# Worked example: the pressure at which TaNb2VN4 (Pmm2) reaches a given lattice parameter b

Here the pressure is varied until the lattice parameter b of TaNb2VN4 (Pmm2) lies within 0.002 Å of 5.654 Å. Every run uses r2SCAN and the program VASP 6.6.1. Runs are available at 0, 3, 6 and 9 GPa only, so the answer must be sought among these settings.

The opening run is made at 6 GPa, and it returns 5.627 Å. It is known that pressure usually shortens the lattice parameters. With the present result too low, that points us towards 0 GPa, and the calculation there gives 5.654 Å. This lies within the tolerance, so we are finished after two runs.